Finding a target longitudinal speed of sound among crystals of space group Pm

Target: a longitudinal speed of sound of 4.3 km/s ± 0.1 km/s, among 10 crystals of space group Pm. Each longitudinal speed of sound is calculated individually with PET-OMat-S in UPET.

Known values of the mean atomic mass for the candidates:

| candidate | mean atomic mass (u) |
|---|---|
| NbNi2PtSi4 | 64.7 |
| Ni3IrSi4 | 60.1 |
| AlGa2AuP4 | 60.9 |
| Co2Pd2Si3Ge | 60.9 |
| Al2CoCu7 | 55.8 |
| V3Bi3N8 | 63.7 |
| Fe3NiSb3As5 | 80.5 |
| AgAuPdSn | 132.5 |
| Ni3Pt3SiGe2 | 103.9 |
| Mn3PtIrMo3 | 105.0 |

For crystals of space group Pm, earlier results link a higher mean atomic mass to a lower longitudinal speed of sound in most cases. This trend guides which candidate is tried next. First, NbNi2PtSi4 is calculated, giving a longitudinal speed of sound of 5.5 km/s. Too high. The next candidate, Ni3Pt3SiGe2, has a higher mean atomic mass of 103.9 u and gives 4.3 km/s. This crystal matches the target of 4.3 km/s, and the search ends after two runs.